The search seeks, among 11 crystals of space group I-42m, one with a longitudinal speed of sound of 3.82 km/s to within 0.07 km/s, calculating each candidate in turn with PET-OMat-S+D3(BJ) in UPET 0.3.1.

Earlier calculations provide the mean nearest-neighbour distance for every candidate, as shown below.

| candidate | mean nearest-neighbour distance (Å) |
|---|---|
| Ga2CdPbAs4 | 2.533 |
| InAgHg2Te4 | 2.790 |
| MgCu2GeTe4 | 2.591 |
| Al2CuAgTe4 | 2.599 |
| Li2CdSnS4 | 2.405 |
| Al4Sb2AsP | 2.472 |
| Ga2CdSiAs4 | 2.423 |
| Ga4Sb2AsP | 2.472 |
| Ga2CdGeAs4 | 2.476 |
| Ga2CdSnAs4 | 2.521 |
| TlAgHg2Te4 | 2.796 |

In earlier results for crystals of space group I-42m, those with a larger mean nearest-neighbour distance mostly showed a lower longitudinal speed of sound. Candidates are chosen with this in mind. The first candidate, Ga2CdSnAs4, gives a longitudinal speed of sound of 4.13 km/s. Too high, so the search turns to a larger mean nearest-neighbour distance, choosing Al2CuAgTe4 (2.599 Å), which gives 3.75 km/s. This crystal is therefore the one sought, and the search ends.